### Search over strain along [010] under uniaxial stress for a set uniaxial stress of Sb2SeSI2 (Pmn2_1)

At what strain along [010] under uniaxial stress does the uniaxial stress of Sb2SeSI2 (Pmn2_1) reach −0.3 GPa, within 0.1 GPa? To be settled by PBE+D3(BJ) calculations in VASP. The available settings are -2.4, -1.2, +1.2 and +2.4 %. No runs are possible between or beyond them.

First run at +2.4 %: 0.7 GPa. As the value is too high and more stretching needs more tensile stress, the search moves to −1.2 %. This gives −0.4 GPa. Inside the tolerance, so search finished. Total: two runs.